## Adjusting pressure to obtain a given density for Ni11Ge2Te4 (P4mm)

The question is at which pressure the density of Ni11Ge2Te4 (P4mm) reaches 8.635 g/cm³, within 0.030 g/cm³. I answer it with rVV10 calculations in the unnamed code. I can run the calculations only at the following settings: 0, 2, 4 and 8 GPa.

I start at 0 GPa. The result is 7.962 g/cm³.

The last run left the value too low. Given that pressure raises the density, the next setting should be 2 GPa. With it I get 8.172 g/cm³.

From a straight line through the last two results, I expect the target near 6.4 GPa. At 8 GPa, the nearest setting I can use, the result is 8.644 g/cm³.

This is within the tolerance, so I stop here.